The aim was to identify the biaxial strain in the (110) plane at which BaLiTeF (P4/nmm) has a volume per atom of 24.283 Å³, within 0.030 Å³. To this end, r2SCAN calculations were carried out with VASP 6.6.1. The available settings are restricted to -2.4, -1.6, -0.8 and 0 %.

The first calculation, performed at 0 %, yielded 24.746 Å³. The value obtained so far was too high. Since stretching a crystal usually gives it more volume, the search moved to -0.8 %, which gave 24.503 Å³. From a straight line through the two most recent points, the target is expected at about -1.52 %. The run at -1.6 %, the nearest available setting, yielded 24.272 Å³. The deviation from the target of 24.283 Å³ is smaller than the tolerance, and the search was stopped at this point.